Calculations with WC in SIESTA 5.4.2 were used to find the pressure at which the lattice parameter b of SrSnO3 (Imma) came to 8.05 Å, to within 0.01 Å. Runs were available for 0, 2.5, 5, 7.5 and 10 GPa, and only for these.

The first run, at 0 GPa, gave 8.10 Å. 5 GPa was run next and gave 8.01 Å. It lay on the side indicated by physics, since pressure usually shortens the lattice parameters and the value so far had been too high.

A linear estimate from the last two runs put the target at about 2.8 GPa. The run was made at 2.5 GPa, the closest setting available, and gave 8.06 Å. This was within the tolerance, and the search ended after three runs.